# Finding the share of Sb replaced by As at which AlGaIn2Sb4 (R3m) reaches a target mean nearest-neighbour distance

Calculations with vdW-DF-C09 in SIESTA 5.4.2 were used to determine the share of Sb replaced by As at which AlGaIn2Sb4 (R3m) attains a mean nearest-neighbour distance of 2.5266 Å, within 0.0090 Å. Only the settings 0, 25, 62.5, 75 and 100 % are accessible in the present set of runs.

A first calculation at 62.5 % results in 2.5676 Å. To establish a direction after this too-high value, we calculated at 100 %, obtaining 2.5206 Å. The result agrees with the target of 2.5266 Å within the tolerance, so the search stopped here.